**Finding a match for a specified isotopically pure lattice thermal conductivity at 300 K among crystals that contain germanium**

The goal was to identify which of 12 crystals that contain germanium has an isotopically pure lattice thermal conductivity at 300 K of 26 W/(m K) to within 2 W/(m K). For this purpose, the isotopically pure lattice thermal conductivity at 300 K was calculated with PET-OMat-S in UPET, one candidate after another. Earlier calculations provide the Debye temperature for each candidate, and these values are collected in the following table.

```
candidate      structure  elastic Debye temperature (K)
GeO2              P3_221                            354
Si4Ge               C2/m                            527
Zn2GeSnAs4           I-4                            284
Si3Ge5             P-43m                            408
MgGeN2             I-42d                            625
Hg2GeSnAs4           I-4                            200
SiGePb              C2/m                            206
HfGeO4            Pmn2_1                            561
ZnCu2GeSe4           I-4                            269
SiGe               P-6m2                            433
SiGe2Pb3            P3m1                            195
TiPdGe      half-Heusler                            357
```

Earlier results for crystals that contain germanium link a higher Debye temperature to a higher isotopically pure lattice thermal conductivity at 300 K in most cases, and this tendency served as a guide in choosing among them.

For the first candidate, Zn2GeSnAs4, we obtain an isotopically pure lattice thermal conductivity at 300 K of 12 W/(m K). As the value lies below the target, the search continued with TiPdGe, which has a higher Debye temperature of 357 K and gives 25 W/(m K). This crystal is therefore the one sought, and the search ended after two runs.